## Finding the biaxial strain in the (001) plane that gives Si3Ge2 (C2/m) the wanted strain normal to the plane

Here we search for the biaxial strain in the (001) plane that gives Si3Ge2 (C2/m) a strain normal to the plane of 1.91 %, within 0.20 %. Each run is a calculation with PBEsol in GPAW. We can only run the calculations at the following settings: -2.4, -1.2, +1.2 and +2.4 %. Values in between are not available.

The first run, at +2.4 %, gives -1.75 %.

The current result is too low. We can use what we know, namely that a crystal that is stretched in a plane usually gets thinner across it, to pick -1.2 % as the next setting. It gives 0.87 %.

If we draw a straight line through the last two results, it hits the target at about -2.6 %. We run the nearest available setting, -2.4 %, and get 1.77 %.

This falls within the tolerance, so the search is finished.